# Screening crystals of space group P3m1 by minimum direct gap

Among 12 crystals of space group P3m1, one with a minimum direct gap of 0.91 eV, within 0.05 eV, is sought. Each candidate gets a separate PBEsol calculation in GPAW. For each candidate, the formation energy from earlier calculations is as follows:

| candidate | formation energy (eV/atom) |
|---|---|
| Cd5HgS6 | -0.571 |
| Hf2SiGeO8 | -2.553 |
| MgZnPbS3 | -0.820 |
| Cd4Se3S | -0.578 |
| MgZnPI | -0.455 |
| SiGe3 | 0.030 |
| MgCd3Sn4O8 | -1.252 |
| CuInS2 | -0.450 |
| Al2InAs3 | -0.333 |
| AlIn3As3P | -0.251 |
| Zn4TeSe3 | -0.577 |
| Mg5HgTe4Se2 | -0.784 |

Among crystals of space group P3m1, earlier results link a higher formation energy to a smaller minimum direct gap in most cases. The search uses this.

First calculated is Zn4TeSe3: 0.51 eV. A lower formation energy should raise the result, so Mg5HgTe4Se2 (-0.784 eV/atom) follows and gives 0.64 eV. A linear estimate gives a formation energy of about -1.214 eV/atom for the target. Among those left, MgCd3Sn4O8 with -1.252 eV/atom is closest, and its value is 0.94 eV. MgCd3Sn4O8 meets the target with 0.94 eV, after three runs.